The goal was to identify which of 10 crystals that contain platinum has a Debye temperature of 400.64 K to within 9.00 K. For this purpose, the Debye temperature was calculated with PBEsol in VASP 6.6.1, one candidate after another. Values of the volume per atom for all candidates are available from earlier calculations and are listed below.

| candidate | volume per atom (Å³) |
|---|---|
| AlCuAgPt (Pmmm) | 14.18 |
| AuPt3 (Cu3Au type) | 15.47 |
| PtSn (NiAs type) | 20.03 |
| Pd3Pt (Cu3Au type) | 14.61 |
| PtPb (NiAs type) | 21.94 |
| HgPt3O6 (Cmmm) | 11.87 |
| RbKPtCl6 (F-43m) | 26.14 |
| YSc3Pt4Sb4 (P-43m) | 21.53 |
| PdPtAs4 (C2) | 19.46 |
| Mn3Pt (Cu3Au type) | 11.58 |

Among crystals that contain platinum, earlier results indicate that a larger volume per atom is mostly accompanied by a lower Debye temperature. This relation was used to select the next candidate. For the first candidate, RbKPtCl6, we obtain a Debye temperature of 165.19 K. This is below the target, so we turned to a crystal with a smaller volume per atom, namely AuPt3 (15.47 Å³), which gives 235.07 K. The value falls short of the target, and we therefore selected Mn3Pt, whose volume per atom of 11.58 Å³ is smaller. Its calculation gives 565.17 K. A straight line through the last two results puts the target at a volume per atom of about 13.52 Å³. Of the candidates left, AlCuAgPt comes nearest, with 14.18 Å³. It gives 290.24 K. Going by a linear estimate through the last two results, the target lies at a volume per atom near 13.14 Å³. Among the remaining crystals, HgPt3O6 is closest with 11.87 Å³, and it gives 349.37 K. Taken together with the rule that guided the search, the results so far place the desired crystal at a volume per atom between 11.58 Å³ and 11.87 Å³. None of the candidates that remain untried falls within this interval, so the search ends here without a match. The closest value obtained was that of HgPt3O6, at 349.37 K.